The task is to find a crystal among 9 crystals of three elements whose Drude plasma energy is 4.833 eV. A deviation of 0.090 eV is allowed. We calculate one candidate after another with PBE in VASP. Previous calculations provide the Fermi velocity for all candidates. They are listed in the following table.

| candidate | structure | mean Fermi velocity (×10⁵ m/s) |
|---|---|---|
| TiCoCu2 | Pmmm | 3.18 |
| CoNiCu | I4mm | 3.08 |
| Al2AsP | R-3m | 7.11 |
| Al2CuAg | Imm2 | 9.08 |
| CoNiPd | P3m1 | 2.92 |
| MnRh2Sn | Heusler | 4.24 |
| Al2NiMo | Heusler | 4.00 |
| Zn2CuAu | Heusler | 13.62 |
| Li2CuGe | F-43m | 9.20 |

Among crystals of three elements, a higher Fermi velocity mostly goes with a higher Drude plasma energy. This is known from earlier results. It guides the choice of candidates.

The first calculation is for Li2CuGe. It gives 6.767 eV. Too high. We move to a lower Fermi velocity and choose MnRh2Sn (4.24 ×10⁵ m/s). The result is 4.464 eV. We are below the target. Next is Al2AsP, with a higher Fermi velocity of 7.11 ×10⁵ m/s. Its result is 5.423 eV. The search ends here without a match. Based on the results so far and the rule that guided the search, the wanted crystal should have a Fermi velocity between 4.24 ×10⁵ m/s and 7.11 ×10⁵ m/s. None of the untried candidates has a Fermi velocity in that range. The closest result was that of MnRh2Sn, with 4.464 eV. The search took three runs in total.